**Finding the biaxial strain in the (001) plane that gives W (bcc) a set density**

The question is which biaxial strain in the (001) plane brings the density of W (bcc) to 20.567 g/cm³, within 0.070 g/cm³. Each run uses AM05 in VASP 6.6.1. Only the settings -3, -1.5, 0, +1.5 and +3 % are available for runs.

At +3 %, the result is 19.062 g/cm³. So far the result is too low, and stretching a crystal usually lowers its density. The search therefore moves to +1.5 %: 19.443 g/cm³.

A straight line through the last two runs reaches the target at about -2.9 %. The nearest available setting, -3 %, gives 20.535 g/cm³. The result lies within tolerance, and the search is complete after three runs.